Target: a density of 4.340 g/cm³ for GaAlAs2 (P-4m2), with a tolerance of 0.020 g/cm³. We vary the share of As replaced by Sb and calculate each case with PBE in the unnamed plane-wave code. Only 0, 25, 50, 75 and 100 % are possible settings for a run here.

The first calculation is at 75 %, and it gives 4.642 g/cm³. Too high, and with a single point the direction is unclear. A second run at 25 % gives 4.462 g/cm³. Good direction, not there yet. Going further to 0 % gives 4.336 g/cm³. That lands within the tolerance around the target 4.340 g/cm³, and we stop.